Indium-doped crystals with a given change in volume per atom

The change in volume per atom of 9 indium-doped crystals is calculated one by one with PBEsol in the unnamed plane-wave code until one comes to 1.04 % within 0.03 %.

Known distance to the site's neighbours of the candidates, from earlier calculations:

```
candidate,crystal structure,defect,mean distance to neighbours (Å)
Si5Sn,P-3m1,"In-doped, cell of 36 atoms",2.64
GaAs,Pa-3,"In-doped, cell of 32 atoms",2.63
Ag2HgSiS4,I-42m,"In-doped, cell of 32 atoms",2.61
MgSe,rock salt,"In-doped, cell of 54 atoms",2.79
ZrHf3O8,Pmm2,"In-doped, cell of 24 atoms",2.10
CdPtF6,R-3,"In-doped, cell of 32 atoms",2.12
RhSn2,I4/mcm,"In-doped, cell of 24 atoms",3.21
ZnAlGaO4,Imma,"In-doped, cell of 28 atoms",2.08
Al10WMo,P312,"In-doped, cell of 48 atoms",2.84
```

Earlier results for indium-doped crystals show that those with a larger distance to the site's neighbours mostly have a smaller change in volume per atom. This trend guides the choice of candidates, and it applies only to indium-doped crystals. In-doped ZnAlGaO4 comes first and gives 3.94 %. This is too high, so a crystal with a larger distance to the site's neighbours is next: In-doped Al10WMo, with 2.84 Å. It gives 1.05 %. The search stops here, since this crystal meets the target. Total: two runs.